# Finding a crystal with a given ionisation energy among films that contain arsenic

The task is to find, among 10 films that contain arsenic, a crystal whose ionisation energy is 5.7 eV within 0.1 eV. We use HSE06@PBE in GPAW and calculate one candidate after the other. Before these calculations, all structures were relaxed with PBEsol.

We start from the band gap of each candidate, which earlier calculations provide. The values are collected below.

```
candidate,crystal structure,film,band gap (eV)
B10As2P3N5(11-20),–,"7 Å, As at the surface",1.119
AlAsN2O(010),Cc,8.7 Å,3.560
AlGa3In2As6(10-10),P31m,12.3 Å,1.635
AlGaSbAs(11-20),P3m1,6.2 Å,0.936
Ga5AsP4(010),Cm,7.8 Å,1.866
Al5As3P2(100),Imm2,7.9 Å,1.947
Ga3InAs2P2(010),Cm,4.0 Å,2.321
LaZnAgAs2(11-20),P3m1,6.4 Å,0.967
Ga2SbAs(110),–,"8 Å, Sb at the surface",1.086
Al3AsP2(010),Imm2,11.7 Å,1.726
```

Earlier results for films that contain arsenic show that those with a larger band gap mostly have a higher ionisation energy. We use this to guide the choice.

1. The first candidate is B10As2P3N5(11-20), and its ionisation energy comes out as 5.2 eV.
2. The value is too low, so we choose AlGa3In2As6(10-10), which has a larger band gap of 1.635 eV. The calculation gives 5.3 eV.
3. Too low. Next is Al5As3P2(100), whose band gap is larger, at 1.947 eV. Its result is 6.0 eV.
4. Fitting a straight line through the last two results, the target lies near a band gap of 1.813 eV. So we try Ga5AsP4(010), with a band gap of 1.866 eV, and obtain 5.7 eV.

That meets the target of 5.7 eV within the tolerance, so this is the crystal we wanted.